The question here is which number of layers gives MoS2 (P6_3/mmc) a band gap of 1.35 eV, within 0.05 eV. I calculated it with HSE06@PBE in GPAW. Before these calculations, the structures had been relaxed with PBE+D3(BJ). The only settings available for runs are 1, 2, 3 and 5 layers.

I began with 1 layer and got 2.30 eV. Since the starting setting was already an extreme one and the result was too high, I could only move in one direction. The next run, with 3 layers, gives 1.54 eV. That step went the right way but not far enough, so I went further, to 5 layers. It gives 1.36 eV. That is close enough to 1.35 eV, so I ended the search here.